# Tuning the band gap of Cd3HgTe4 (Cm) by biaxial strain in the (100) plane

Objective: find the biaxial strain in the (100) plane at which the band gap of Cd3HgTe4 (Cm) reaches 0.68 eV within 0.02 eV. Each run is an HSE06@PBE calculation in GPAW 26.7.0. The geometries are those obtained from an earlier relaxation with PBEsol. Runs are available only at the following settings: -1, 0, +1 and +2 %.

At 0 %, the calculated value is 1.01 eV. Result too high. To establish the direction, the next run is at +2 %: 0.67 eV. The tolerance is met. No further runs are made. Between the calculated points, 0.68 eV would be reached near +1.94 %, as obtained by interpolation.